The goal is a mean nearest-neighbour distance of 2.0948 Å, within 0.0005 Å, for VW4N5 (I4/m). The setting to adjust is the pressure, and each run uses PBEsol in VASP. You may choose from 0, 1.5, 3 and 4.5 GPa, and no other settings are possible.

A first calculation at 1.5 GPa yields 2.0982 Å. So far the result is too high, and it is known that pressure usually brings the atoms closer together. The search therefore continues with 4.5 GPa and obtains 2.0918 Å.

Next, a linear estimate from the last two runs gives about 3.1 GPa, so the run is made at 3 GPa. It gives 2.0950 Å. With 2.0950 Å at 3 GPa, the search is finished after three runs.

To summarise, the next table shows all of these runs in the order they were performed.

```
pressure (GPa),mean nearest-neighbour distance (Å)
1.5,2.0982
4.5,2.0918
3,2.0950
```